Matching a set electron affinity within films that contain germanium

Among 12 films that contain germanium, an electron affinity of 3.2 eV (tolerance 0.1 eV) is sought. Each candidate is calculated in turn with PBEsol using GPAW 26.7.0 with local orbitals. The crystal structures had been relaxed beforehand with r2SCAN.

The band gap of each candidate is known from previous calculations:

```
candidate          crystal structure             film  band gap (eV)
Si2GeSnC2(11-20)                P3m1            3.5 Å           0.90
MgGeP2(110)                    I-42d            8.2 Å           1.02
Ge2BiSbTe5(010)                   Cm           12.1 Å           0.65
GeSn2Te2Se(11-20)               P3m1            6.4 Å           0.69
GeSn(10-10)                 wurtzite  3.7 Å, H-capped           1.41
SiGeSn2(11-20)                  P3m1  8.4 Å, H-capped           0.98
CdGeP2(110)                    I-42d            6.1 Å           0.63
Si2Ge2SnC(11-20)                P3m1            3.8 Å           0.62
Ge5C(11-20)                     P3m1            3.8 Å           0.40
Sc2GeTe4(100)                  I-4m2            8.7 Å           0.64
Ge6TeSe5(010)                     Cm           11.9 Å           0.87
SiGe(100)                       Ama2  7.8 Å, H-capped           1.16
```

Among films that contain germanium, a larger band gap mostly goes with a smaller electron affinity, according to earlier results. The search uses this.

Starting with Ge5C(11-20) gives an electron affinity of 4.2 eV.

The result exceeds the target. Next is a crystal with a larger band gap, MgGeP2(110) (1.02 eV), which gives 4.4 eV.

Contrary to the rule of thumb, MgGeP2(110) is further from the target than the previous candidate. The band gap is not the only factor. Since the value is above the target, a candidate with a larger band gap follows: GeSn(10-10), at 1.41 eV. Result: 3.3 eV.

This is the crystal sought, and the search ends.